### Finding the pressure that gives SnPbSeS (Amm2) the wanted minimum direct gap

The aim here is to find the pressure at which the minimum direct gap of SnPbSeS (Amm2) reaches 0.551 eV, within 0.010 eV. The calculations use LDA in GPAW 26.7.0 with local orbitals. The crystal structures had been relaxed with r2SCAN before these calculations. The settings available for the runs were 0, 2, 4 and 6 GPa, and no others.

The search begins at 0 GPa, with a result of 0.683 eV. Our first run used the outermost setting there is, and the value it gave is too high. That leaves just one side to explore, so we move on to 2 GPa, which yields 0.552 eV. With this result inside the tolerance, we can stop the search.